A band gap of 1.10 eV, with a tolerance of 0.04 eV, is to be found among 12 crystals that contain copper. Each candidate is calculated separately with optB88-vdW in VASP. The structures used were not relaxed with the present method but had been relaxed earlier with r2SCAN. The mean atomic mass is already known for every candidate and is listed below.

<table>
<tr><th>candidate</th><th>mean atomic mass (u)</th></tr>
<tr><td>ScInCu2O4 (P-3m1)</td><td>43.9</td></tr>
<tr><td>SrCu2O3 (Cmmm)</td><td>43.8</td></tr>
<tr><td>Cu2GeTe3 (Imm2)</td><td>97.1</td></tr>
<tr><td>SrMnCuAs2 (I-4m2)</td><td>71.2</td></tr>
<tr><td>CdCu2SnTe4 (I-42m)</td><td>108.6</td></tr>
<tr><td>CuAgSb2Se4 (Pmn2_1)</td><td>91.4</td></tr>
<tr><td>GaCuSiSe4 (Aem2)</td><td>68.2</td></tr>
<tr><td>InCu2 (P6_3/mmc)</td><td>80.6</td></tr>
<tr><td>ZnCu2GeS4 (Ama2)</td><td>49.2</td></tr>
<tr><td>Na2CuPS4 (I-4)</td><td>33.6</td></tr>
<tr><td>CuAu2PS4 (I-4)</td><td>77.1</td></tr>
<tr><td>GaCuO2 (R-3m)</td><td>41.3</td></tr>
</table>

Since earlier results for crystals that contain copper show that a smaller band gap is mostly found together with a higher mean atomic mass, the candidates were chosen accordingly. Starting with CdCu2SnTe4, a value of 0.00 eV is found. To bring the result up, GaCuSiSe4 was tried, having a lower mean atomic mass of 68.2 u. It gives 0.37 eV. This is too low, so a crystal with a lower mean atomic mass is taken next: GaCuO2, with a mean atomic mass of 41.3 u. It gives 1.04 eV. Too low a value is obtained, so the search moves to a lower mean atomic mass. Na2CuPS4, at 33.6 u, gives 2.11 eV. No crystal meeting the criterion was identified in four runs. The required mean atomic mass is estimated to lie between 33.6 u and 41.3 u, judging from the results obtained and the rule followed in the search. None of the candidates not yet computed has a value in that range. The best result was recorded for GaCuO2: 1.04 eV.